At which pressure does the Fermi velocity of GaCu2Ir (Heusler) reach 7.172 ×10⁵ m/s, within 0.020 ×10⁵ m/s? This is answered here by calculations with LDA in Quantum ESPRESSO 7.5. Before these calculations, the structures had been relaxed with another method, PBEsol. For this question, results exist at 0, 5, 10, 15 and 20 GPa only.

A first calculation at 10 GPa yields 7.060 ×10⁵ m/s. The value falls short of the target, but from one run the direction cannot be known. A second run at 20 GPa gives 7.264 ×10⁵ m/s.

A straight line through the last two runs reaches the target at about 15.5 GPa. The nearest available setting is 15 GPa, which gives 7.167 ×10⁵ m/s. Since this lies within the tolerance, the search is finished.